### Biaxial strain in the (001) plane and the volume per atom of YScV2O8 (I-4)

This section asks one question. What biaxial strain in the (001) plane gives YScV2O8 (I-4) a volume per atom of 11.527 Å³, within 0.020 Å³? Runs with MS-PBEl in VASP 6.6.1 settle it. The calculations can be done at -1.5, -0.75, 0, +0.75 and +1.5 % only.

A first run at 0 % gives 11.435 Å³. The value so far is too low. It is known that stretching a crystal usually gives it more volume. The next run therefore used +1.5 % and gave 11.618 Å³. A linear estimate from the last two runs points to about +0.75 %. We run the closest setting, +0.75 %, and get 11.525 Å³. The value falls within the tolerance. The search took three runs in all.